## Finding the strain along [010] under uniaxial stress that gives ZnCdTeSe (Pmm2) a chosen mean nearest-neighbour distance

The question is which strain along [010] under uniaxial stress brings the mean nearest-neighbour distance of ZnCdTeSe (Pmm2) to 2.585 Å, within 0.001 Å. Calculations with PBEsol in GPAW answer it. Runs are possible only at -2, -1, 0, +1 and +2 %.

At +1 %, the first result is 2.587 Å. The value so far is too high. It is known that stretching a crystal usually moves its atoms apart. This points to -1 %. The run there gave 2.581 Å. Fitting a straight line to the last two points puts the target at about +0.3 %. The run at 0 %, the nearest option, gives 2.585 Å. This matches the target within the tolerance. The search ends here.